Problem: at which pressure does the lattice parameter c of NiPtSi2 (Pmn2_1) reach 5.8606 Å, within 0.0060 Å? We answer this with calculations using PET-OMat-S in UPET. Runs are possible only at the settings 0, 3, 6, 9 and 12 GPa.

The first run is at 12 GPa. It gives 5.7350 Å.
We have a value that is too low. It is known that pressure usually shortens the lattice parameters. That points the search toward 9 GPa. With 9 GPa we obtain 5.7631 Å.
From the last two points, a straight line predicts the target at roughly -1.4 GPa. We choose 0 GPa, which is closest. The result is 5.8605 Å.
This is within the tolerance. The search ends here.